Adjusting the biaxial strain in the (0001) plane to set the minimum direct gap of MgZn6O7 (R3m)

For MgZn6O7 (R3m), we search for the biaxial strain in the (0001) plane that brings the minimum direct gap to 0.974 eV within 0.005 eV. Each run is a PBEsol+D3(BJ) calculation in SIESTA 5.4.2. The crystal structures had been relaxed with PBEsol before these calculations. Only the settings 0, +1, +2 and +3 % can be computed, and the search is restricted to these values.

The search begins at 0 %, with a result of 0.989 eV. Because the first run already sat at the end of the range and came out too high, every remaining setting lies on one side of it. We therefore continued with +1 % and obtained 0.983 eV.

We need to go further in the same direction, and +2 % gives 0.958 eV. The search ends without a match. The target of 0.974 eV falls between the results for +1 % and +2 %, which are neighbours among the available settings, yet both miss it by more than the tolerance. Of the two, +1 % comes closest at 0.983 eV. Interpolating linearly, the target would be reached at about +1.4 %.